For HfS3 (P2_1/m), the strain along [100] under uniaxial stress is varied until the band gap lies within 0.01 eV of 0.97 eV. The band gap at each setting is calculated with rev-vdW-DF2 in VASP. Runs are available only at -3, -1.5, 0, +1.5 and +3 %.

The first run, at 0 %, gives 1.03 eV. This is too high, and one run does not show which way to go, so a second run is made at −1.5 %. It gives 1.00 eV.

A linear estimate from the last two runs puts the target near −3.0 %. The closest setting available is −3 %, and it yields 0.98 eV. This meets the target: at −3 %, the value is 0.98 eV, after three runs.